Identifying a crystal with a specified formation energy among crystals of space group Cm that contain sulfur

We looked for a formation energy of −0.7048 eV/atom, within 0.0500 eV/atom, among 13 crystals of space group Cm that contain sulfur. One candidate at a time was calculated with r2SCAN in VASP 6.6.1.

The following table reports, for each candidate, the volume per atom obtained in earlier calculations.

```json
[
  {"candidate": "MgCd5S6", "volume per atom (Å³)": 24.9},
  {"candidate": "Pb6Te3SeS2", "volume per atom (Å³)": 31.4},
  {"candidate": "Hg5Se2S3", "volume per atom (Å³)": 27.5},
  {"candidate": "MgSnS3", "volume per atom (Å³)": 22.1},
  {"candidate": "Hf2Sn2SeS7", "volume per atom (Å³)": 23.9},
  {"candidate": "Mg2ZnCdSe2S2", "volume per atom (Å³)": 19.4},
  {"candidate": "Zn3Cd5Te2Se2S4", "volume per atom (Å³)": 26.2},
  {"candidate": "MgZrS3", "volume per atom (Å³)": 21.9},
  {"candidate": "ZnPb3Se2S2", "volume per atom (Å³)": 31.7},
  {"candidate": "GeAs2Te2S2", "volume per atom (Å³)": 28.0},
  {"candidate": "SnPb5Se3S3", "volume per atom (Å³)": 27.8},
  {"candidate": "Zn3CdTeSeS2", "volume per atom (Å³)": 23.9},
  {"candidate": "Mg5Se2S3", "volume per atom (Å³)": 24.0}
]
```

Earlier results for crystals of space group Cm that contain sulfur show that those with a larger volume per atom mostly have a higher formation energy. This trend guides the choice of candidates. For the first candidate, SnPb5Se3S3, the formation energy came out as −0.6276 eV/atom. With the result above the target, we turned to Hg5Se2S3, whose volume per atom of 27.5 Å³ is smaller. It yielded −0.2096 eV/atom. For Hg5Se2S3, the result went in the wrong direction. The volume per atom alone therefore does not settle the outcome. Since the value was above the target, we chose a crystal with a smaller volume per atom. The choice was Hf2Sn2SeS7, at 23.9 Å³, which gave −1.0778 eV/atom. A linear estimate based on the last two results points to a volume per atom of about 25.4 Å³. The next candidate was therefore MgCd5S6, at 24.9 Å³, which gave −0.9382 eV/atom. A straight line through the last two results puts the target at a volume per atom of about 26.6 Å³. Of the remaining candidates, Zn3Cd5Te2Se2S4 comes nearest, at 26.2 Å³, and it gave −0.7213 eV/atom. It is therefore the crystal that was looked for. The search required five runs.